**Finding a crystal with a given density among crystals of three elements**

Target density 5.437 g/cm³, tolerance 0.200 g/cm³, among 12 crystals of three elements. Calculations one candidate at a time, MACE-MPA-0+D3(BJ) in MACE. The table gives the known mean atomic mass of each candidate.

| candidate | structure | mean atomic mass (u) |
|---|---|---|
| W3Se5S | Cm | 108.71 |
| VCu3Te4 | P-43m | 94.00 |
| LiH2N | I-4 | 5.74 |
| CsPbBr3 | Pnma | 115.96 |
| In2PO5 | P-1 | 42.58 |
| ZrSn3O8 | I-42m | 47.95 |
| GaAlN2 | P-4m2 | 31.18 |
| WMo3Se8 | Imm2 | 91.95 |
| AlB7As8 | Fmm2 | 43.88 |
| Al8AsP7 | Cm | 31.72 |
| YGaO3 | C2/m | 41.33 |
| YGaO3 | P3m1 | 41.33 |

Among crystals of three elements, those with a higher mean atomic mass have mostly had a higher density in earlier results. The choice follows this trend.

First run on ZrSn3O8: 6.818 g/cm³. Since the value is above the target, GaAlN2 follows, with its lower mean atomic mass of 31.18 u. It gives 4.745 g/cm³. A higher mean atomic mass should raise the result. Candidate In2PO5 (42.58 u) gives 5.521 g/cm³. That matches the target within tolerance. The search ends with this crystal.